The task is to find the pressure at which BaSn2PbO6 (P4/mmm) has a band gap of 1.5 eV, within 0.1 eV. The calculations use PBE in CP2K. The crystal structures used here were relaxed beforehand with PBEsol. The available settings are limited to 0, 5, 10 and 15 GPa.

At 0 GPa, the first calculation gives 1.1 eV. At the extreme setting of the first run, the value is too low. This leaves settings on one side only. The search moves to 5 GPa. It gives 1.4 eV. This meets the target of 1.5 eV. The search took two runs.